## Band gap of crystals of space group P6_3/mmc: search for a target value

The band gap was to come to 5.2 eV, within 0.2 eV, for one of 13 crystals of space group P6_3/mmc. The candidates were calculated singly with GLLB-SC in GPAW. The crystal structures had been relaxed with PBE beforehand. The candidates, with their mean atomic mass as already known:

| candidate | mean atomic mass (u) |
|---|---|
| AlN | 20.49 |
| NaBiO2 | 65.99 |
| CaGa2P2 | 48.29 |
| YScO3 | 36.37 |
| CsCdBr3 | 97.01 |
| CaClF | 31.51 |
| GaInCd2O5 | 54.37 |
| ScInO3 | 41.55 |
| GaInO3 | 46.51 |
| CuScO2 | 35.12 |
| Li3Bi | 57.45 |
| AgBiO2 | 87.21 |
| C | 12.01 |

For crystals of space group P6_3/mmc, a higher mean atomic mass had mostly gone with a smaller band gap in earlier results, and this was used to decide which candidate to try. First, CaGa2P2 was calculated: 0.6 eV. Being too low, the result pointed to a lower mean atomic mass. AlN (20.49 u) was calculated next and gave 5.2 eV. This was the crystal that was sought, and the search stopped after two runs.